For CdSiAsCl (P3m1), the aim is a volume per atom of 23.21 Å³, within 0.10 Å³, and the quantity to be varied is the pressure. The calculations were carried out at the vdW-DF-C09 level in SIESTA. Calculations are, however, available only at 0, 2, 4 and 6 GPa, so the answer must be drawn from these settings alone.

The calculation at 0 GPa returns 25.17 Å³.

4 GPa is the setting taken next. The reasoning is straightforward: the value is at present too high, and pressure lowers the volume per atom. At 4 GPa the calculation gives 23.16 Å³. This agrees with the target of 23.21 Å³ to within the tolerance, and the search ends after two runs.